We want the pressure at which Si8SnC (R3m) has a mean nearest-neighbour distance of 2.27 Å, within 0.01 Å. The calculations for this are done with GFN1-xTB in tblite. The available settings are 0, 3, 6 and 9 GPa, and runs can only be done at these values.

We start at 0 GPa and get 2.29 Å. The current result is too high. We can use what we know, namely that pressure usually brings the atoms closer together, to pick 3 GPa as the next setting. It gives 2.27 Å. That is close enough to the target of 2.27 Å, so the search stops here after two runs.